Which biaxial strain in the (0001) plane gives C (P6_3/mmc) a volume per atom of 8.67 Å³, within 0.02 Å³? Each run is a GFN1-xTB calculation in tblite 0.8.0. Runs are limited to 0, +1, +2 and +3 %.

Initial setting 0 % gives 8.51 Å³. The last result is too low, and stretching a crystal usually gives it more volume. The next run therefore uses +1 % and gives 8.66 Å³. That is near enough to 8.67 Å³, so the search ends after two runs.